### Finding the biaxial strain in the (001) plane at which CaTiO3 (I4/mcm) reached the mean nearest-neighbour distance we wanted

The question was at which biaxial strain in the (001) plane the mean nearest-neighbour distance of CaTiO3 (I4/mcm) would reach 2.0552 Å, within 0.0010 Å, and we answered it with r2SCAN calculations in VASP 6.6.1. Only the settings -2.4, -1.2, 0, +1.2 and +2.4 % are admissible for the calculations.

We started at 0 % and got 2.0462 Å. At this point the value was too low. We knew that stretching a crystal usually moves its atoms apart, so we moved to +1.2 %, which gave 2.0504 Å. Joining the last two results with a straight line pointed to about +2.6 % for the target. The run at +2.4 %, the nearest available setting, gave 2.0554 Å. That fell inside the tolerance, and we were done after three runs.

To keep track, we put all of those runs into one table, in the order we ran them.

```
strain (%)  mean nearest-neighbour distance (Å)
0                                        2.0462
1.2                                      2.0504
2.4                                      2.0554
```